Aim: among 12 crystals that contain aluminium, find one with a minimum direct gap of 6.995 eV, within 0.100 eV. Candidates are calculated one by one with SCAN in VASP 6.6.1.

Earlier calculations give the following mean nearest-neighbour distance for the candidates.

| candidate | structure | mean nearest-neighbour distance (Å) |
|---|---|---|
| Al2O3 | R3m | 1.860 |
| AlHO2 | Pmn2_1 | 1.354 |
| YAlIn2O6 | R3 | 2.004 |
| LuScAl2O6 | P2_1/c | 1.840 |
| InAlN2 | P3m1 | 1.949 |
| ZrAl2PbO6 | R32 | 1.966 |
| Al2InP3 | I-4m2 | 2.400 |
| CaZrAl2O6 | R32 | 1.930 |
| Al2InAsP2 | I-4m2 | 2.420 |
| AlGaInAs3 | P3m1 | 2.477 |
| ScAlN2 | P-4m2 | 1.966 |
| LaTiAlSnO6 | F-43m | 2.064 |

For crystals that contain aluminium, mean nearest-neighbour distance and minimum direct gap have mostly moved in opposite directions in earlier results: a larger mean nearest-neighbour distance, a smaller minimum direct gap. Candidates are picked accordingly. Run 1: AlGaInAs3. Result 0.396 eV. A smaller mean nearest-neighbour distance should raise the result. Candidate LuScAl2O6 (1.840 Å) gives 3.666 eV. Since the value is below the target, AlHO2 follows, with its smaller mean nearest-neighbour distance of 1.354 Å. It gives 6.974 eV. The target was 6.995 eV, and this crystal meets it. Search stopped after three runs.